## Adjusting the strain normal to the plane of InAg5SnSb (Pmm2) by biaxial strain in the (001) plane

For InAg5SnSb (Pmm2), the task is to locate the biaxial strain in the (001) plane that gives a strain normal to the plane of −3.274 %, with a tolerance of 0.400 %. The runs are done with LDA in SIESTA. Runs exist for -3, -1.5, +1.5 and +3 % and for no other settings, so the question has to be answered on this grid.

We start at −1.5 % and obtain 3.053 %.

Our current result is too high. We know from physics that a crystal that is stretched in a plane usually gets thinner across it. This points to +1.5 % as the next setting, and the calculation gives −2.247 %.

The last step went the right way but not far enough, so the next run is at +3 %, further on. It gives −4.101 %.

The search therefore ends without a setting that reaches the target within the tolerance. The results for +1.5 % and +3 %, which sit next to each other in the range, bracket the target of −3.274 %, but both lie outside the tolerance. The best we can report is +3 %, with −4.101 %, and a linear interpolation places the target at roughly +2.3 %.